### Determination of the share of As replaced by Sb at which Ga2AsP (Pm) attains a target lattice parameter b

To locate the share of As replaced by Sb giving a lattice parameter b of 4.05 Å (within 0.01 Å) for Ga2AsP (Pm), a series of MACE-MPA-0 calculations was run in MACE. The grid of settings comprised 0, 33.3, 66.7 and 100 % only.

Starting at 0 %, we obtained 3.97 Å. The starting run was made at the end of the available range, and its value was too low. Only settings on one side were left, and 66.7 % was tried next. It gave 4.06 Å. This was within the tolerance, and the search ended.